**Determination of the pressure that gives SrHfAl2O6 (R32) a specified lattice parameter c**

The search concerns SrHfAl2O6 (R32) and asks which pressure brings its lattice parameter c to 12.787 Å, within 0.009 Å. The answer is obtained from SevenNet-0 calculations in SevenNet. Calculations are available only at 0, 1.5, 3 and 4.5 GPa.

A first calculation at 4.5 GPa yields 12.720 Å. So far the result is too low. It is known that pressure usually shortens the lattice parameters. The search therefore moves to 3 GPa, and the result there is 12.765 Å. Since the previous step went the right way but fell short, the next setting lies further on, at 0 GPa. It gives 12.860 Å. As the target falls between the values obtained at 0 GPa and 3 GPa, an intermediate run is made at 1.5 GPa. The result is 12.812 Å. The results for 1.5 GPa and 3 GPa, two neighbouring settings, enclose the target of 12.787 Å, and no setting between them is available. Neither result is within the tolerance. The closer one is 3 GPa, with 12.765 Å, and a straight-line estimate reaches the target at about 2.3 GPa.